We wanted to find the thickness of a film with (10-10) faces at which the ionisation energy of InAs (wurtzite) came to 4.875 eV, within 0.009 eV, and answered this with PBE calculations in GPAW. Runs could be carried out only at 3.8, 7.6, 11.3 and 15.1 Å, so the search was restricted to these settings.

The search started with a run at 3.8 Å, which gave 5.069 eV.

With the first run at the end of the available range and its result too high, every remaining candidate lay on one side. We took 11.3 Å next and obtained 4.877 eV.

The value was within the tolerance of the target, which ended the search.